# Searching among crystals of space group Cmmm that contain platinum for a given density of states near the Fermi level

Calculations with PBEsol in FLEUR are used to search 11 crystals of space group Cmmm that contain platinum for one whose density of states near the Fermi level comes to 0.926 states/eV per atom, allowing a deviation of 0.030 states/eV per atom, with one candidate calculated at a time. Each candidate's mean atomic mass is available beforehand and is given in the following table.

\begin{tabular}{lr}
\hline
candidate & mean atomic mass (u) \\
\hline
CoNiPt2 & 127 \\
Fe3Ni2Pt & 80 \\
Mn3Ni2Pt & 80 \\
Al4CuPt & 61 \\
Fe4Co5Pt & 71 \\
Fe2CoPt & 91 \\
CoNi2Pt & 93 \\
Fe2NiPt & 91 \\
Mn3Zn4Pt & 78 \\
Co2NiPt & 93 \\
Ni2PtRu3 & 103 \\
\hline
\end{tabular}

Previous results for crystals of space group Cmmm that contain platinum suggest a common trend: where the mean atomic mass is higher, the density of states near the Fermi level is mostly higher as well, and the search draws on this.

The search begins with Ni2PtRu3, whose density of states near the Fermi level comes out as 1.636 states/eV per atom. Since this is too high, a crystal with a lower mean atomic mass is taken next: Fe4Co5Pt, with a mean atomic mass of 71 u, which gives 0.946 states/eV per atom. The search therefore ends with this crystal, which matches the target of 0.926 states/eV per atom after two runs.